The biaxial strain in the (100) plane at which the minimum direct gap of Cs2ZnCdO3 (Pc) reaches 0.93 eV, within 0.01 eV, was determined by calculations with PBEsol in SIESTA. Calculations are restricted to the settings 0, +1, +2 and +3 %, and no others can be run.

At 0 %, the first run gave 1.03 eV. Since the first run already used an extreme setting and its value came out too high, the search could only continue in one direction. The next run was made at +2 %, which gave 0.89 eV. The last two runs, joined by a straight line, reach the target at about +1.4 %. The run at +1 %, the nearest available setting, gave 0.96 eV. Neither +1 % nor +2 % gives a result within the tolerance, although the target of 0.93 eV lies between their results and no available setting lies between them. The closest value, 0.96 eV, was obtained with +1 %. The target would be reached at about +1.4 % on a straight line between the two.